## Finding the share of Se replaced by Te that gives TiSe3 (P2_1/m) a target lattice parameter c

The goal is a lattice parameter c of 9.7320 Å, within 0.0400 Å, for TiSe3 (P2_1/m), and the setting we vary is the share of Se replaced by Te. All runs use r2SCAN+D3(BJ) in VASP 6.6.1. Only the settings 0, 33.3, 50, 83.3 and 100 % are available for runs, so the search is limited to these.

A first run at 0 % comes out at 9.2399 Å. The first run used the setting at the very end of the range, and its result came out too low. That leaves only the settings on one side of it, so the next run used 33.3 %, which gave 9.5655 Å. A straight line through the last two runs reaches the target at about 50 %. The nearest available setting is 50 %, and it gives 9.7431 Å. The result is within the tolerance, which completes the search after three runs.